# Selecting one of the crystals with the zinc-blende structure by its maximum zone-centre phonon frequency without LO shift

Among 13 crystals with the zinc-blende structure, we look for a maximum zone-centre phonon frequency without LO shift of 450 cm⁻¹. A deviation of up to 10 cm⁻¹ is accepted. Candidates are calculated one by one with PBE+D3(BJ), using VASP. Each candidate's bulk modulus has been calculated before. The values are listed below.

\begin{tabular}{lr}
\hline
candidate & bulk modulus (GPa) \\
\hline
InN & 127.8 \\
InAs & 53.8 \\
ZnO & 135.6 \\
GaAs & 67.5 \\
AlSb & 54.5 \\
ZnTe & 49.2 \\
ZnS & 76.2 \\
CdS & 59.5 \\
ZnSe & 62.9 \\
MgS & 60.5 \\
GaN & 178.8 \\
InSb & 41.6 \\
InP & 65.2 \\
\hline
\end{tabular}

Among crystals with the zinc-blende structure, earlier results link bulk modulus and maximum zone-centre phonon frequency without LO shift: those with a higher bulk modulus mostly have a higher maximum zone-centre phonon frequency without LO shift. This helps us pick. We start with InSb. The result is 173 cm⁻¹. Since the result is too low, we choose a crystal with a higher bulk modulus. This is InN, at 127.8 GPa. Its result is 446 cm⁻¹. So the search ends with this crystal, close enough to 450 cm⁻¹.